Goal: find the pressure at which the mean nearest-neighbour distance of Ge2As2Te5 (P-3m1) reaches 2.868 Å, within 0.001 Å. Calculations with LDA in CP2K. The available settings are 0, 0.5, 1 and 2 GPa, and no others can be run.

The first calculation, at 1 GPa, returns 2.862 Å.

Current result: too low. Because pressure usually brings the atoms closer together, 0.5 GPa is the setting to try next. The run gives 2.868 Å.

The target is met within tolerance after two runs. No further runs.